# ZrO2 (I4_1/amd): finding the right biaxial strain in the (001) plane for a target band gap

Looking for the biaxial strain in the (001) plane that puts the band gap of ZrO2 (I4_1/amd) at 3.60 eV to within 0.02 eV, using LDA (VWN)+SOC calculations in FLEUR. All geometries had been relaxed with PBEsol before this step. The available settings are limited to -1, 0, +1 and +2 %, and the answer must be sought among these.

We started at +1 % and got 3.73 eV. That is too high, and one run doesn't show which way to go, so we tried 0 % next. It gives 3.85 eV. Going by a linear estimate, about +2.1 %. The nearest setting is +2 %, giving 3.60 eV. That is within the tolerance, so the search stops here after three runs.